Finding the biaxial strain in the (001) plane that gives Sc3In2N5 (I4/mmm) the wanted mean nearest-neighbour distance

The goal is a mean nearest-neighbour distance of 2.221 Å for Sc3In2N5 (I4/mmm), within 0.001 Å. We vary the biaxial strain in the (001) plane and calculate each setting with PBEsol in VASP. We can run the calculations only at -3, -2, -1 and 0 %.

We begin with 0 %, which gives 2.232 Å.

So far the result is too high. We know that stretching a crystal usually moves its atoms apart, so the next run uses -1 % and gives 2.230 Å.

Since the last step helps but is too small, we go on to -2 % and obtain 2.221 Å.

The result falls within the tolerance, and we stop after three runs.